Searching crystals that contain zirconium for a target density of states near the Fermi level

Among 15 crystals that contain zirconium, one with a density of states near the Fermi level of 0.454 states/eV per atom, within 0.040 states/eV per atom, is sought. Each candidate gets a separate LDA calculation in Elk 10.4.9. All calculations use structures previously relaxed with r2SCAN. For guidance, the mean atomic mass of each candidate is given here.

<table>
<tr><th>candidate</th><th>mean atomic mass (u)</th></tr>
<tr><td>ZrVW (Imma)</td><td>109</td></tr>
<tr><td>ZrPt (CsCl type)</td><td>143</td></tr>
<tr><td>Zr2N (CdI2 type)</td><td>65</td></tr>
<tr><td>ZrHf (WC type)</td><td>135</td></tr>
<tr><td>ZrNb3Al2C2 (P3m1)</td><td>56</td></tr>
<tr><td>ZrTi2MoC4 (C2/m)</td><td>41</td></tr>
<tr><td>Zr3C2 (P-3m1)</td><td>60</td></tr>
<tr><td>Zr2Rh (I4/mcm)</td><td>95</td></tr>
<tr><td>ZrTaW (Imma)</td><td>152</td></tr>
<tr><td>Zr2Hf2CN3 (R-3m)</td><td>74</td></tr>
<tr><td>ZrTiN2 (R-3m)</td><td>42</td></tr>
<tr><td>ZrTiS4 (R-3m)</td><td>45</td></tr>
<tr><td>ZrSi (Cmcm)</td><td>60</td></tr>
<tr><td>ZrMoCN (P3m1)</td><td>53</td></tr>
<tr><td>Zr2AlC (P6_3/mmc)</td><td>55</td></tr>
</table>

Within crystals that contain zirconium, earlier results indicate that the density of states near the Fermi level is mostly higher where the mean atomic mass is higher. This guides which candidate comes next. The first candidate is Zr2N, with a density of states near the Fermi level of 1.029 states/eV per atom. A lower mean atomic mass should lower the result, so ZrTi2MoC4 (41 u) follows and gives 0.348 states/eV per atom. By a linear estimate from the last two results, the target lies near a mean atomic mass of 45 u. The closest candidate left is ZrTiS4 (45 u), which yields 0.452 states/eV per atom. This crystal fits the target, and no further candidates are needed.